### Picking one of the crystals of space group P-3m1 by its formation energy

Which of 15 crystals of space group P-3m1 has a formation energy of −0.775 eV/atom, within 0.100 eV/atom? The formation energy is calculated with PBE in VASP 6.6.1, one candidate at a time.

From previous calculations, the mean nearest-neighbour distances of the candidates are:

| candidate | mean nearest-neighbour distance (Å) |
|---|---|
| CoAg | 2.56 |
| BaAg2Se2 | 2.88 |
| Ta2Co9W | 2.54 |
| Zr3CN2 | 2.30 |
| Nb2VN3 | 2.15 |
| YGa2InO6 | 2.02 |
| Ca2HN | 2.48 |
| Al3Ni2Rh | 2.53 |
| GaCu6Sn | 2.60 |
| Mg3TeO2 | 2.36 |
| CoMoP2 | 2.31 |
| Ta5MoC6 | 2.23 |
| Ca2MgF6 | 2.23 |
| In3CuAu2 | 2.74 |
| MnCrBi2 | 2.87 |

To choose among the candidates, we use what earlier results show for crystals of space group P-3m1: a larger mean nearest-neighbour distance mostly comes with a higher formation energy.

Candidate 1 is CoAg. The calculation gives 0.254 eV/atom. The result is too high. We move to a crystal with a smaller mean nearest-neighbour distance, Zr3CN2 (2.30 Å), which gives −1.513 eV/atom. Through the last two results a straight line suggests a mean nearest-neighbour distance near 2.41 Å. Mg3TeO2, at 2.36 Å, is the nearest of the remaining candidates and gives −1.628 eV/atom. Against expectation, the result for Mg3TeO2 is further off. So more than the mean nearest-neighbour distance matters, and we keep searching. Since the value lies below the target, we take Ta2Co9W, whose mean nearest-neighbour distance is larger at 2.54 Å. Its result is −0.181 eV/atom. From the last two results, a straight line meets the target at a mean nearest-neighbour distance of roughly 2.47 Å. Among those left, Ca2HN is nearest with 2.48 Å, and its result is −0.721 eV/atom. The result is within the tolerance. This is the crystal we were searching for.